### Which of the crystals of space group P3m1 that contain selenium has the wanted mean nearest-neighbour distance: work so far

We are looking for a crystal among 12 crystals of space group P3m1 that contain selenium whose mean nearest-neighbour distance is 2.091 Å, to within 0.009 Å. Each candidate is calculated with PBE+D3(BJ) in CP2K 2026.2, one after the other.

The mean atomic mass is already known for each candidate and is listed in the table below.

```
candidate	mean atomic mass (u)
Cd4TeSe2S	95.9
Ga4TeSeS2	68.7
HgCdSe2	117.7
GaTlSeS	96.3
ZnCd2SeS2	72.2
ZnHgTeSe	118.1
MgZn5Te3Se3	80.9
Hg2SeS	128.1
LiBSe2	43.9
MgHg5Te3Se3	137.2
Cu2TeSe	83.4
GaIn3Se3S	85.4
```

Within crystals of space group P3m1 that contain selenium, earlier results link a higher mean atomic mass to a larger mean nearest-neighbour distance in most cases. This relation shapes the choice of candidates.

The search begins with ZnCd2SeS2, with a mean nearest-neighbour distance of 2.461 Å. The result is above the target, which points to a crystal with a lower mean atomic mass. Next is LiBSe2 (43.9 u), giving 2.096 Å. With this value inside the tolerance, the search is complete and this crystal is the answer.